Band gap of CaS (rock salt) as a function of share of S replaced by Se

The question is this. At what share of S replaced by Se does the band gap of CaS (rock salt) reach 1.94 eV, within 0.01 eV? We answer it with PBEsol calculations in VASP. Calculations can be run at 0, 25, 50, 75 and 100 %, and at no other setting.

The first run is at 25 %. It gives 2.08 eV. The value is above the target. To find out which way to move, we add a run at 50 %. This gives 2.00 eV. A straight line through the last two runs reaches the target at about 69 %. The nearest setting available is 75 %. It gives 1.94 eV. That lies within the tolerance. The search is complete after three runs.